Looking among crystals that contain aluminium for a given effective electron mass

To find a crystal with an effective electron mass of 0.16 mₑ, within 0.01 mₑ, among 9 crystals that contain aluminium, we calculate the effective electron mass of the candidates one by one, with LDA in GPAW 26.7.0. The crystal structures were relaxed beforehand with PBE.

The following table lists the minimum direct gap for each candidate, taken from earlier calculations.

```json
[
  {"candidate": "LiMgAlF6", "structure": "P-31c", "minimum direct gap (eV)": 7.26},
  {"candidate": "YScAl2O6", "structure": "P-3m1", "minimum direct gap (eV)": 4.04},
  {"candidate": "GaAlN2", "structure": "Pmn2_1", "minimum direct gap (eV)": 2.87},
  {"candidate": "GaAlN2", "structure": "P3m1", "minimum direct gap (eV)": 2.77},
  {"candidate": "AlGa2InP4", "structure": "Pm", "minimum direct gap (eV)": 1.10},
  {"candidate": "AlGaO3", "structure": "R3c", "minimum direct gap (eV)": 3.66},
  {"candidate": "Al2GaAs2P", "structure": "P3m1", "minimum direct gap (eV)": 1.11},
  {"candidate": "Al2InAs2P", "structure": "Imm2", "minimum direct gap (eV)": 0.93},
  {"candidate": "AlGa5P6", "structure": "P3m1", "minimum direct gap (eV)": 1.25}
]
```

In earlier results for crystals that contain aluminium, the minimum direct gap and the effective electron mass mostly rise together: a larger minimum direct gap tends to come with a larger effective electron mass. This informs which candidate we take. Our first choice is AlGaO3. The result is 0.32 mₑ. That is too high, so we turn to a crystal with a smaller minimum direct gap: AlGa5P6, whose minimum direct gap is 1.25 eV. It gives 0.16 mₑ. The calculation for AlGa5P6 gives 0.16 mₑ, close enough to 0.16 mₑ, and we stop after two runs.